This section finds, by PBEsol calculations in Quantum ESPRESSO, the biaxial strain in the (0001) plane at which the minimum direct gap of MgZnGe2O6 (R3) comes within 0.1 eV of 2.9 eV. Calculations are available only at 0, +1.5, +3 and +4.5 %.

Starting at 0 %, the value obtained is 3.1 eV. The value from the first run, taken at the outermost setting, was too high. This left one side of the range open, and +1.5 % was tried next, with the result 2.9 eV. This satisfies the tolerance for the target value 2.9 eV, and the search ends after two runs.